We look for the thickness of a film with (0001) faces that brings the surface energy of Nb3Te4 (P6_3/m) to 0.613 J/m², to within 0.020 J/m², calculating with PBEsol in VASP. Only the settings 3.6, 5.4, 7.2 and 9 Å were available for the calculations.

The first run, at 7.2 Å, gives 0.971 J/m². That is too high, and one run does not tell us which way to go, so a second run follows at 3.6 Å. It gives 0.612 J/m². Since the result now agrees with the target within the tolerance, no further runs are needed.